Aim: find which of 15 films with (100) faces that contain arsenic has a work function of 3.16 eV, within 0.07 eV. The work function is calculated with PBEsol in the unnamed plane-wave code, one candidate at a time. Known values of mean nearest-neighbour distance from earlier calculations are given in the table for each candidate.

```
candidate        crystal structure                     film  mean nearest-neighbour distance (Å)
ThCo2As2(100)                    –   8 Å, Co at the surface                                 2.41
AuSnAs(100)                     C2                    6.7 Å                                 2.53
SrRu2As2(100)               I4/mmm                    4.2 Å                                 2.52
Mn4AsP3(100)                     –  10 Å, As at the surface                                 2.28
BaCu2As2(100)               I4/mmm                    4.2 Å                                 2.53
CuAsS(100)                    Pnma                   16.9 Å                                 2.24
Ga5AsP3N(100)                 Imm2                    5.6 Å                                 2.23
Ba2MgAs2(100)               Cmc2_1                    6.8 Å                                 2.83
SrNiAgAs2(100)               I-4m2                    8.5 Å                                 2.55
NiRhAs(100)                 P4/nmm                   12.4 Å                                 2.35
NbSiAs(100)                      –  10 Å, As at the surface                                 2.56
NiAsO4(100)                 I4_1md                    9.3 Å                                 1.82
Ga5SbAs2P2(100)               Imm2                    6.0 Å                                 2.42
LaMnAs(100)                 P4/nmm                    8.0 Å                                 2.52
Ca4As2O(100)                I4/mmm                    6.7 Å                                 2.55
```

Guide for the search: in earlier results for films with (100) faces that contain arsenic, the work function is mostly smaller where the mean nearest-neighbour distance is larger.

First candidate: Ga5AsP3N(100). Its work function comes out at 4.98 eV. The result is too high. Next is a crystal with a larger mean nearest-neighbour distance: NbSiAs(100), with 2.56 Å. It gives 4.52 eV. Too high. So the next candidate has a larger mean nearest-neighbour distance. This is Ba2MgAs2(100), at 2.83 Å. Result: 3.18 eV. It meets the target of 3.16 eV within the tolerance. The search stops after three runs.